The aim is to locate the strain along [0001] under uniaxial stress for which the transverse strain of LiInO2 (R-3m) comes to 0.08 % within 0.02 %, using PET-OMAD-S in UPET. We can run the calculation at -1.5, -0.75, +0.75 and +1.5 % and at no other setting.

Starting at +1.5 %, the calculation yields −0.17 %. Because a crystal that is stretched in one direction usually shrinks across it, a result that is too low points toward −0.75 %. Running that setting gives 0.08 %. The result is within the tolerance, which ends the search after two runs.